### Selecting from crystals of space group I4mm a crystal with a wanted linear thermal expansion coefficient at 300 K

Exercise: which of 12 crystals of space group I4mm has a linear thermal expansion coefficient at 300 K of 8.4 ×10⁻⁶/K, within 0.9 ×10⁻⁶/K? The linear thermal expansion coefficient at 300 K is calculated with PBEsol in VASP, one candidate at a time. Below, bulk modulus for each candidate, taken from earlier calculations.

| candidate | bulk modulus (GPa) |
|---|---|
| Sr4H4BrCl3 | 42 |
| Hf2NbCN2 | 290 |
| K4Mg4SbP3 | 28 |
| VSiGe | 164 |
| LaIrSi3 | 134 |
| Sr4H4Br3Cl | 39 |
| K4Li4TeS3 | 26 |
| K3NaMg4Sb4 | 25 |
| MoSiGe | 197 |
| K4Mg4Sb3P | 24 |
| KNa3Mg4Sb4 | 28 |
| K4Li4Te3S | 21 |

Earlier results for crystals of space group I4mm show bulk modulus and linear thermal expansion coefficient at 300 K mostly moving in opposite directions: a higher bulk modulus, a smaller linear thermal expansion coefficient at 300 K. The next candidate is chosen accordingly.

Candidate 1 is K4Li4TeS3, which gives 29.4 ×10⁻⁶/K. To bring the value down, we choose a higher bulk modulus. MoSiGe has 197 GPa and gives 7.8 ×10⁻⁶/K. This is the crystal sought, found after two runs.